# A crystal with a chosen band gap from among crystals of space group R-3

Using GPAW with PBE, we calculate the band gap of 12 crystals of space group R-3, one at a time, until one reaches 3.1 eV within 0.2 eV. Before the calculations, the structures were relaxed using PBEsol. The candidates and their known mean atomic mass are as follows.

| candidate | mean atomic mass (u) |
|---|---|
| TiZnI6 | 109 |
| In6WO12 | 56 |
| CdTiO3 | 42 |
| GeSn3O8 | 46 |
| TaHO3 | 46 |
| Li2NbBiS6 | 51 |
| LiAsF6 | 24 |
| Li2TaNbS6 | 48 |
| Ti3SnO8 | 33 |
| LiSbF6 | 30 |
| ScGaO3 | 33 |
| LiBiF6 | 41 |

In earlier results for crystals of space group R-3, candidates with a higher mean atomic mass were mostly those with a smaller band gap. This informs which one we try next. The first result, for GeSn3O8, is 0.9 eV. The result is below the target. Next is LiAsF6, with a lower mean atomic mass of 24 u, giving 5.2 eV. To bring the value down, the search moves to a higher mean atomic mass and takes CdTiO3 (42 u), which gives 3.1 eV. This crystal is the one we were looking for, and the search ends here after three runs.